**Finding the shear strain between [010] and [001] that gives TiO2 (Pbca) a set effective electron mass**

At which shear strain between [010] and [001] would the effective electron mass of TiO2 (Pbca) come to 1.54 mₑ, within 0.03 mₑ? We answered this with SCAN runs in VASP. Structural relaxation had been done separately, with r2SCAN. The available runs covered 0, +2.25, +4.5 and +6.75 % and no other settings.

We started at 0 %, which gave 1.35 mₑ. With the first run at one end of the range and its value too low, the remaining settings all lay on one side. We ran +2.25 % next and obtained 1.40 mₑ. A linear estimate from the last two runs put the target near +8.6 %, so we ran at +6.75 %, the closest setting available. It gave 1.95 mₑ. The target lay between the results at +2.25 % and +6.75 %, so the next run was at +4.5 %, between them. It gave 1.56 mₑ. This was within the tolerance, and the search ended after four runs.